Which pressure gives ZnCu (CsCl type) a Young's modulus of 99.5 GPa, within 1.0 GPa? To find out, we ran PET-OMAD-S calculations in UPET 0.3.1 at several settings. The calculations are restricted to the following settings: 0, 2.5, 5 and 10 GPa.

We begin at 0 GPa, which yields 86.0 GPa.

The starting setting was at one end of the range, and the value it produced is too low. This leaves only settings on one side to try. We therefore continue with 5 GPa, which yields 100.1 GPa.

This lies within the tolerance, which completes the search.